## Finding among crystals of space group C2/m that contain fluorine a crystal with a given volume per atom

The aim is to find, among 10 crystals of space group C2/m that contain fluorine, a crystal with a volume per atom of 21.2 Å³, accepted within 0.4 Å³. Each candidate is calculated separately with PET-MAD-S 1.6, using UPET 0.3.1.

The mean atomic mass of each candidate is already known and is listed below.

| candidate | mean atomic mass (u) |
|---|---|
| Na3ClF2 | 24 |
| Sb2AsPF | 74 |
| Ti2Ag5F13 | 44 |
| Ba4P2ClF | 83 |
| BaSr3F8 | 46 |
| InCuF4 | 42 |
| Sb4N3F3 | 59 |
| Cs2LiGaH4F2 | 38 |
| Sb2AsNF | 70 |
| Ba2GeSnF12 | 43 |

The choice of candidates is guided by earlier results for crystals of space group C2/m that contain fluorine: there, a higher mean atomic mass mostly comes with a larger volume per atom.

Starting with BaSr3F8, the calculated volume per atom is 17.1 Å³.

The last result falls short of the target, so Sb4N3F3 is calculated next, with a higher mean atomic mass of 59 u. It gives 15.6 Å³.

The calculation for Sb4N3F3 did not follow the rule of thumb and moved away from the target. This means the mean atomic mass does not account for everything, and further candidates are tried. To bring the value up, the next candidate should have a higher mean atomic mass. The choice is Sb2AsPF, at 74 u, which gives 24.1 Å³.

From the last two points, a straight line predicts a mean atomic mass of roughly 69 u. The nearest remaining crystal is Sb2AsNF, with 70 u. It yields 21.1 Å³.

The search is complete after four runs, because this crystal matches the target within the tolerance.